**Which of the crystals that contain nitrogen has the wanted density**

We look for a density of 4.539 g/cm³, within 0.100 g/cm³, among 9 crystals that contain nitrogen. The candidates are calculated one after the other with PBE, run in the unnamed code.

Each candidate comes with a known mean atomic mass, as listed here.

| candidate | mean atomic mass (u) |
|---|---|
| Zn2N (P4/mmm) | 48.3 |
| Si5N3 (P-43m) | 22.8 |
| ZnSnN2 (P6/mmm) | 53.0 |
| La2WN4 (I4/mmm) | 74.0 |
| Si4BN3 (P-43m) | 20.6 |
| Ca3ZrN3 (P3m1) | 36.2 |
| Sc3Al5N8 (Cm) | 23.9 |
| ZnSnN (P4/mmm) | 66.0 |
| Si3N4 (P6_3/m) | 20.0 |

Earlier results for crystals that contain nitrogen show that those with a higher mean atomic mass mostly have a higher density. We use this to guide the choice. We start the search with Sc3Al5N8 and obtain 3.303 g/cm³. Too low. To bring the value up, we move to a higher mean atomic mass. The next candidate is Ca3ZrN3 with 36.2 u, and it gives 3.466 g/cm³. The value is below the target. We therefore choose ZnSnN2, which has a higher mean atomic mass of 53.0 u, and obtain 4.550 g/cm³. This crystal meets the target of 4.539 g/cm³. The search took three runs.